**Finding the biaxial strain in the (110) plane at which RbLaTa2O7 (P4/mmm) reaches a target band gap**

Target: a band gap of 4.017 eV for RbLaTa2O7 (P4/mmm), within 0.005 eV. Setting to vary: biaxial strain in the (110) plane. Each value is calculated with HSE06@PBE in GPAW. Geometry: relaxed with r2SCAN before the calculations shown here. The setting is limited to a fixed set. It can take 0, +1, +2 and +3 %, and nothing in between.

The first run is at 0 %. It gives 4.112 eV. The first run used the setting at one end of the range, and its value came out too high. Only settings on one side remain, so +2 % is next. It gives 4.060 eV. The last two runs define a straight line. It meets the target at roughly +3.7 %. At +3 %, the nearest setting, we get 4.020 eV. This meets the target. At +3 %, the value is 4.020 eV. The search took three runs.